# Crystals that contain fluorine: identification of a crystal with a specified effective hole mass

One candidate at a time, PBE calculations in FLEUR are used to find which of 9 crystals that contain fluorine reaches an effective hole mass of 0.62 mₑ, to within 0.10 mₑ. The calculations used structures previously relaxed with PBEsol. Values of band gap for the candidates are known from earlier calculations and are given in the following table.

| candidate | structure | band gap (eV) |
|---|---|---|
| BaLiTeF | P4/nmm | 2.65 |
| ScHF2 | P4/mmm | 3.05 |
| CsF | rock salt | 5.57 |
| CdF2 | fluorite | 3.12 |
| BeCdF4 | Cmmm | 3.92 |
| SrMgF4 | R-3m | 6.00 |
| SrPbF4 | R-3m | 4.60 |
| MgZnH2F2 | Cmmm | 1.08 |
| Cd3PbF8 | Pm-3m | 2.82 |

The selection was guided by earlier results for crystals that contain fluorine, according to which those with a larger band gap mostly have a larger effective hole mass.

1. BeCdF4 is calculated first: 1.45 mₑ.
2. Since the result is too high, ScHF2 follows, its band gap being smaller at 3.05 eV. It gives 0.67 mₑ.

The crystal sought is therefore this one. No further candidates were examined.